**Strain along [110] under uniaxial stress required for a target transverse strain in BaIn2AgIr (I4mm)**

Task: find the strain along [110] under uniaxial stress at which the transverse strain of BaIn2AgIr (I4mm) reaches 0.11 %, within 0.03 %. Calculations with PET-MAD-S 1.6 in UPET 0.3.1 answer this. Only the following settings are available for runs: -1, -0.5, +0.5 and +1 %.

At +0.5 %, the result is -0.22 %.
A crystal that is stretched in one direction usually shrinks across it. As the value is too low, -0.5 % is the next setting to try. It gives 0.12 %.
That meets the target within the tolerance. The search stops here after two runs.